# Finding the pressure for a set density in GeC (wurtzite)

The task is to find the pressure that brings the density of GeC (wurtzite) to 6.041 g/cm³, within 0.008 g/cm³. Each run uses r2SCAN+D3(BJ) in GPAW. Only the settings 0, 1.5, 3 and 4.5 GPa are available for this search.

The first run, at 0 GPa, gives 5.936 g/cm³. The current value is too low. It is known that pressure raises the density. This points the search to 3 GPa, and the run there gives 6.023 g/cm³. Continuing the same way, the search tries 4.5 GPa, which yields 6.065 g/cm³. No available setting meets the target of 6.041 g/cm³. It lies between the results for the neighbouring settings 3 GPa and 4.5 GPa, neither of which comes close enough. The nearer one, 3 GPa, gives 6.023 g/cm³, and linear interpolation places the target near 3.6 GPa.